The target was a mean nearest-neighbour distance of 2.267 Å, within 0.003 Å, for CoSi2 (fluorite), to be reached by choosing the pressure. The calculations were done with vdW-DF-cx in SIESTA 5.4.2. Only 0, 5, 10, 15 and 20 GPa were available as settings for the runs.

The search began at 20 GPa, which gave 2.252 Å. The value so far was too low. Since pressure usually brings the atoms closer together, the next run used 10 GPa, which gave 2.283 Å. The straight line through the two latest points met the target at about 15.2 GPa. At 15 GPa, the nearest available setting, the result was 2.266 Å. This met the target within the tolerance. In all, three runs were made.